Exercise: which of 12 crystals with the rock-salt structure has a maximum zone-centre phonon frequency without LO shift of 336.69 cm⁻¹, within 10.00 cm⁻¹? The maximum zone-centre phonon frequency without LO shift is calculated with LDA in VASP, one candidate at a time.

Below, bulk modulus for each candidate, taken from earlier calculations.

| candidate | bulk modulus (GPa) |
|---|---|
| TaC | 359.2 |
| ZrN | 284.1 |
| CaSe | 57.3 |
| HfC | 267.8 |
| ZrC | 247.0 |
| ZnO | 207.6 |
| TiC | 280.5 |
| ScP | 110.5 |
| LaS | 95.8 |
| NbC | 334.1 |
| LaSe | 83.2 |
| MgO | 175.3 |

Guide: in earlier results for crystals with the rock-salt structure, the maximum zone-centre phonon frequency without LO shift is mostly higher where the bulk modulus is higher.

Candidate 1 is ZrC, which gives 449.01 cm⁻¹. This is too high, so a crystal with a lower bulk modulus comes next: MgO, with a bulk modulus of 175.3 GPa. It gives 415.51 cm⁻¹. Since the value is too high, ScP follows, its bulk modulus being lower at 110.5 GPa. It yields 331.89 cm⁻¹. Its value matches 336.69 cm⁻¹ within the tolerance, so this is the crystal looked for.